Calculations with HSE06@PBE, run in GPAW, were used to find the thickness of a film with (110) faces that brings the band gap of SnSeS (Imma) to 1.42 eV, allowing a deviation of 0.03 eV. The geometries are taken from an earlier relaxation carried out with PBE. Calculations for this entry are available only at 5.4, 8.1, 10.8 and 13.5 Å.

The first run, at 5.4 Å, gives 1.74 eV.
Too high at the extreme setting, so the next run moves inward. At 10.8 Å the result is 1.29 eV.
Since the target falls between the values found at 5.4 Å and at 10.8 Å, 8.1 Å is tried next. It gives 1.42 eV.
This meets the target of 1.42 eV within the tolerance, and the search is complete.

The following table gathers all of these runs in the order in which they were carried out.

```
thickness (Å)  band gap (eV)
5.4                     1.74
10.8                    1.29
8.1                     1.42
```